What thickness of a film with (110) faces brings GaP (zinc blende) to the wanted minimum direct gap

We look for the thickness of a film with (110) faces that brings the minimum direct gap of GaP (zinc blende) to 2.40 eV, allowing a deviation of 0.01 eV. Each run uses HSE06@PBE in GPAW 26.7.0. These calculations use structures that had already been relaxed with PBEsol. Runs are possible at 3.9, 7.7, 11.6 and 15.4 Å and at no other setting.

At 3.9 Å, the first calculation gives 2.83 eV. Next comes 7.7 Å, which gives 2.52 eV. It is chosen because the first run, made at the extreme setting, gave a value that was too high, so only settings on the opposite side are left to try.

The last step went the right way but not far enough, so the next run is at 11.6 Å, further on. It gives 2.44 eV. We are moving the right way but have not arrived yet, so we continue to 15.4 Å. The result is 2.41 eV. Since this value lies within the tolerance, no further run is needed.